## The density of crystals of space group Pm-3m and a search for a target value

The task is to find, among 9 crystals of space group Pm-3m, a crystal with a density of 12.2 g/cm³. The tolerance is 0.3 g/cm³. The calculations use MACE-MPA-0 in MACE, one candidate at a time.

The following table gives one known value per candidate, the mean atomic mass.

```
candidate,mean atomic mass (u)
HfTa3C4,96.17
TiTa3C4,79.85
YSc3N,47.56
Ti3SnC,54.86
Ba3GeO4,68.58
Sr7CaZr8O24,44.18
Mn3GeC,49.89
Mg3MnO4,23.98
ZrTa3C4,85.26
```

Within crystals of space group Pm-3m, crystals with a higher mean atomic mass mostly show a higher density. This comes from earlier results. It guides which candidate we try.

We start with Ba3GeO4. The calculation gives 5.7 g/cm³. The value is too low. We therefore choose a crystal with a higher mean atomic mass. That crystal is HfTa3C4, with 96.17 u. It gives 13.9 g/cm³. Drawing a straight line through the two latest results gives a mean atomic mass of about 90.45 u. The nearest candidate left is ZrTa3C4, with a mean atomic mass of 85.26 u. Its result is 12.2 g/cm³. This value is close enough to 12.2 g/cm³. The search is complete after three runs.